## Which share of Ge replaced by C gives Si5Ge6Sn (Cm) the wanted mean nearest-neighbour distance

Target: a mean nearest-neighbour distance of 2.449 Å ± 0.030 Å for Si5Ge6Sn (Cm), by adjusting the share of Ge replaced by C. Calculations: PBE, CP2K 2026.2. Only the settings 0, 16.7, 50, 83.3 and 100 % are available for runs.

At 83.3 %, the calculation gives 1.954 Å. The result lies below the target. To find the direction, a second run at 16.7 % follows, giving 2.273 Å. Still short of the target, so we continue in the same direction to 0 % and get 2.441 Å. This is within the tolerance, so the search ends.

All runs from this page are collected below in the order they were carried out.

| share replaced (%) | mean nearest-neighbour distance (Å) |
|---|---|
| 83.3 | 1.954 |
| 16.7 | 2.273 |
| 0 | 2.441 |